Which strain along [0001] under uniaxial stress brings the minimum direct gap of ScAl2InO6 (R3) to 3.031 eV, within 0.020 eV, can be answered with PBE calculations in Quantum ESPRESSO 7.5, and that is what was done here. Keep in mind that the available settings are limited to -4.5, -3, -1.5 and 0 %.

Starting at −1.5 %, the calculation yields 3.310 eV. The result lies above the target, and a second run at −4.5 % is needed to see which way the value moves. It comes out at 3.020 eV. That meets the target within the tolerance, so we can stop here. For exactly 3.031 eV, the interpolation between runs points to roughly −4.39 %.